This search runs through 11 crystals that contain gallium, one calculation at a time, until one has a minimum direct gap of 3.4 eV, within 0.1 eV. All calculations use HSE06 in the unnamed plane-wave code. Before these calculations, each structure was relaxed with another method, r2SCAN.

We already know the mean atomic mass of all candidates. The table lists it.

| candidate | mean atomic mass (u) |
|---|---|
| Ba3Ga2O6 (I4/mmm) | 58.9 |
| AlGa2Sb2As (Imm2) | 80.8 |
| ZnGa2SiN4 (I-42m) | 36.1 |
| Ga2In3N5 (Imm2) | 55.4 |
| AlGa3InAs5 (R3m) | 72.6 |
| Al2Ga2InAs5 (Imm2) | 68.3 |
| GaAgSnS4 (I-4) | 60.6 |
| GaP (zinc blende) | 50.3 |
| AlGa3As2P2 (R3m) | 56.0 |
| GaCuHg2Te4 (I-4) | 130.6 |
| LiGaSnS4 (I-4) | 46.2 |

In earlier results for crystals that contain gallium, the mean atomic mass and the minimum direct gap have mostly moved in opposite directions, so that a higher mean atomic mass meant a smaller minimum direct gap. The search follows this trend.

We start with AlGa3InAs5. Its minimum direct gap is 0.9 eV. The result is below the target. Turning to a crystal with a lower mean atomic mass, we pick ZnGa2SiN4 (36.1 u) and get 3.9 eV. Following a straight line through the latest pair of results gives a mean atomic mass of about 42.2 u. At 46.2 u, LiGaSnS4 is the closest candidate left, and it gives 3.4 eV. This is close enough to the target of 3.4 eV, so this crystal is the one the search was looking for, found after three runs.